Which of 11 crystals that contain aluminium has an effective electron mass of 0.322 mₑ, within 0.020 mₑ? I calculate the effective electron mass with PBEsol in GPAW, one candidate at a time. All structures come from an earlier relaxation with PBE. For each candidate, the minimum direct gap is available from earlier calculations:

```
candidate    structure  minimum direct gap (eV)
Al2AsP             R3m                    2.033
AlGa2As2P         Imm2                    0.933
Al4SbAs2P         Amm2                    0.620
LaAl2BiO6          R32                    2.666
Al3BiAs2O12         C2                    1.818
Al2Ga3InP6          Cm                    1.224
Al4SbAs2P         P3m1                    0.394
LaLuAl2O6        P-3m1                    3.497
Al5GaN6           P31m                    3.575
AlGa5As6          C222                    0.401
La2ScAlO6       P4/mmm                    2.937
```

My choice was guided by earlier results for crystals that contain aluminium. In these, a larger minimum direct gap mostly comes with a larger effective electron mass. The first candidate is LaLuAl2O6, with an effective electron mass of 0.375 mₑ. Since the value is above the target, I choose La2ScAlO6, whose minimum direct gap is smaller at 2.937 eV. Its result is 0.582 mₑ. Contrary to the rule of thumb, La2ScAlO6 took the value further from the target. The minimum direct gap clearly does not decide everything, and I go on. To bring the value down, I pick Al2AsP, with a smaller minimum direct gap (2.033 eV), and get 0.316 mₑ. It matches the target of 0.322 mₑ, so the search ends with this crystal.